The aim is to find the pressure at which the lattice parameter a of LaZn2 (P6/mmm) comes to 4.595 Å, within 0.002 Å, using PBEsol calculations in VASP. Calculations can be carried out only at the following settings: 0, 1, 2, 3 and 4 GPa.

The first run, at 0 GPa, gives 4.608 Å. Physically, pressure usually shortens the lattice parameters. The value so far being too high, the next run uses 2 GPa and produces 4.583 Å.

A straight line through the last two runs reaches the target at about 1.0 GPa. The nearest available setting is 1 GPa, which gives 4.595 Å. That result lies within the tolerance, so the search stops here after three runs.